# The density of In3Cu2Ag5 (Pm) as a function of pressure: locating the target

The question for In3Cu2Ag5 (Pm) is at which pressure its density reaches 9.7 g/cm³, within 0.1 g/cm³. We are answering it with WC calculations in SIESTA. Runs are only possible at 0, 1.5, 3 and 6 GPa.

Starting from 3 GPa, we get 9.5 g/cm³. Our current value is too low, and pressure raises the density. That tells us which side to search, so the next setting was 6 GPa, giving 9.8 g/cm³. This meets the target of 9.7 g/cm³ within the tolerance, and the search is finished. If we interpolate between the runs, a value of exactly 9.7 g/cm³ corresponds to about 5.00 GPa.